Candidates: 13 crystals of two elements. Target band gap: 1.904 eV, within 0.200 eV. Method: HSE06 in VASP, one candidate at a time. These calculations start from structures relaxed with PBEsol. Below, each candidate appears with its known mean atomic mass.

```
candidate   structure  mean atomic mass (u)
PdF4           I4_1md                 36.48
Ag2Te          P2_1/c                114.45
NiSe        NiAs type                 68.83
CdS         NiAs type                 72.23
CuCl         wurtzite                 49.50
LiF         rock salt                 12.97
BaSi2          P6/mmm                 64.50
MgS               R3m                 28.18
Ca3Bi2          P-3m1                107.64
InTe         P6_3/mmc                121.21
HfSe        NiAs type                128.73
Pd3Sn      Cu3Au type                109.49
LiH          P6_3/mmc                  3.97
```

Among crystals of two elements, a higher mean atomic mass mostly goes with a smaller band gap. Earlier results show this. The choice of candidate follows it.

Ca3Bi2 is calculated first. It gives 0.812 eV.

The result falls short of the target. So the search moves to a lower mean atomic mass, picking CdS (72.23 u). The result is 1.787 eV.

This crystal meets the target of 1.904 eV. The search stops.